It is to be determined at which pressure the lattice parameter a of Cu2AgSn (R3m) reaches 4.426 Å, within 0.005 Å. This is answered by calculations with PET-MAD-S 1.6 in UPET. The available settings are limited to 0, 2, 4 and 8 GPa, and no runs are possible at other values.

A first calculation at 0 GPa yields 4.453 Å. The next setting is 4 GPa, since the value so far is too high and pressure usually shortens the lattice parameters. The run with 4 GPa returns 4.403 Å. From a linear estimate based on the last two results, the target is expected near 2.2 GPa. The closest setting that can be used is 2 GPa, where 4.427 Å is obtained. The target is thereby met within the tolerance, so no further runs are made.